For BaTiFe2O6 (R3), we want a density of 5.51 g/cm³ (within 0.01 g/cm³) and ask which strain along [0001] under uniaxial stress gives it. Calculations with r2SCAN in VASP 6.6.1 were used to find out. Only the settings -1, 0, +1 and +2 % were possible for the runs.

The first run, at 0 %, gives 5.54 g/cm³. Our current value is too high. From physics we expect that stretching a crystal usually lowers its density. Following that, we chose +1 %, and it gave 5.51 g/cm³. We stopped here, since this result is within the tolerance. In total the search took two runs.